Search over biaxial strain in the (001) plane for the target strain normal to the plane of CdSe (zinc blende)

For CdSe (zinc blende), we vary the biaxial strain in the (001) plane and calculate the strain normal to the plane with vdW-DF-cx in VASP 6.6.1 until it meets -2.37 %, within 0.20 %. We can run calculations only at -1.6, -0.8, +0.8 and +1.6 %.

We start at -1.6 % and obtain 2.36 %.

The value so far is too high. Since a crystal that is stretched in a plane usually gets thinner across it, the search moves to +0.8 %, which gives -1.22 %.

A straight line through the last two runs reaches the target at about +1.57 %. The nearest available setting is +1.6 %, which gives -2.46 %.

This value falls within the tolerance, and the search concludes.